Target: a density of 4.38 g/cm³ for ZrTi3O8 (P-4m2), within 0.02 g/cm³. I vary the pressure and calculate with rigid-ion Morse, using LAMMPS. Only 0, 4, 8, 12 and 16 GPa can be computed, so I stay with those.

First run, at 0 GPa: 4.11 g/cm³. I need to correct a value that is too low. Given that pressure raises the density, the setting to try is 4 GPa. It yields 4.20 g/cm³.

A straight line through the last two runs reaches the target at about 12.0 GPa. The nearest setting available is 12 GPa, which gives 4.35 g/cm³. Still short of the target. I move further, to 16 GPa: 4.43 g/cm³. I found no setting within the tolerance. Between the neighbours 12 GPa and 16 GPa the result passes 4.38 g/cm³, at about 13.5 GPa if I draw a straight line. The nearer of the two is 12 GPa, with 4.35 g/cm³.